The question here is at which pressure the Fermi velocity of Ga2SbAs (P-4m2) reaches 10.466 ×10⁵ m/s, within 0.020 ×10⁵ m/s. We answer it with calculations using PBE in GPAW. Keep in mind that runs exist for 0, 1, 2 and 3 GPa only.

A first calculation at 2 GPa yields 10.607 ×10⁵ m/s. This value is too high. With only one run we cannot tell in which direction to move, so we try 1 GPa next and get 10.456 ×10⁵ m/s. That is close enough to the target of 10.466 ×10⁵ m/s, and the search ends after two runs. Interpolation between the runs places an exact 10.466 ×10⁵ m/s at about 1.07 GPa.